I look for the biaxial strain in the (0001) plane at which the mean nearest-neighbour distance of ZnSiAsP (R3m) comes to 2.3450 Å, within 0.0010 Å, using PBE in GPAW. My calculations cover -3, -2, -1 and 0 % and nothing else.

At 0 %, the first result is 2.3527 Å. Because stretching a crystal usually moves its atoms apart and the current value is too high, the next setting to try is −2 %. It gives 2.3375 Å. A linear estimate gives about −1.0 %. The nearest setting to that is −1 %, where the result is 2.3452 Å. This meets the target: at −1 % the value is 2.3452 Å, after three runs.